For HfSiO4 (Pmn2_1), we look for the thickness of a film with (100) faces that brings the electron affinity to 2.87 eV, allowing a deviation of 0.05 eV, and we do so by running r2SCAN calculations in the unnamed code. The geometries entering these calculations come from a prior relaxation with PBEsol. In answering this, we are restricted to the settings at which a run can be made, namely 4.5, 6, 7.5 and 8.9 Å.

At 4.5 Å, the first calculation gives a value of 3.22 eV. The first run was made at one end of the range of settings, and its value came out too high. Only settings on one side of it are left to try, so we turn next to 6 Å, which gives 2.87 eV. Since this is within the tolerance of the target, the search ends at this point.